**Mean nearest-neighbour distance of Mg2ZnO3 (P-3m1) as a function of share of Mg replaced by Cd**

For Mg2ZnO3 (P-3m1), we look for the share of Mg replaced by Cd that gives a mean nearest-neighbour distance of 2.189 Å within 0.008 Å. The mean nearest-neighbour distance is calculated with MACE-MPA-0, using MACE 0.3.16. Runs can be done at 0, 25, 50, 75 and 100 %, and at no other setting.

Starting at 100 %, the calculation gives 2.287 Å.

The result of the first run, made at the edge of the range of settings, was above the target. This leaves settings on one side only. Of these, 75 % is run next, with the result 2.240 Å.

The linear estimate from the last two runs is about 48 %. At 50 %, the nearest available setting, the result is 2.194 Å.

This lies within the tolerance around the target, and the search is complete after three runs.